Suppose we need the heat capacity at 300 K of ScPd (CsCl type) to be 24.65 J/(K·mol of atoms), to within 0.10 J/(K·mol of atoms). At which share of Sc replaced by Li does that happen? Calculations with PET-OMAD-S in UPET can tell us. In this tutorial, the only settings we can run are 0, 25, 50, 75 and 100 %.

The first calculation, at 100 %, gives 22.12 J/(K·mol of atoms). The first run already used a setting at the end of the range, and its value came out too low. That leaves only the settings on one side of it, so the next run uses 75 %. It gives 22.84 J/(K·mol of atoms). We are moving the right way but have not arrived. A run further on, at 50 %, gives 23.18 J/(K·mol of atoms). The last step went the right way but not far enough, so we go further, to 25 %. This gives 24.09 J/(K·mol of atoms). From the last two runs, a linear estimate puts the target at roughly 10 %. We take 0 %, the nearest available setting, and obtain 24.61 J/(K·mol of atoms). That is within the tolerance of the target, so the search is finished.

Here is a summary of all the runs, arranged in the order in which they were performed.

| share replaced (%) | isobaric heat capacity at 300 K (J/(K·mol of atoms)) |
|---|---|
| 100 | 22.12 |
| 75 | 22.84 |
| 50 | 23.18 |
| 25 | 24.09 |
| 0 | 24.61 |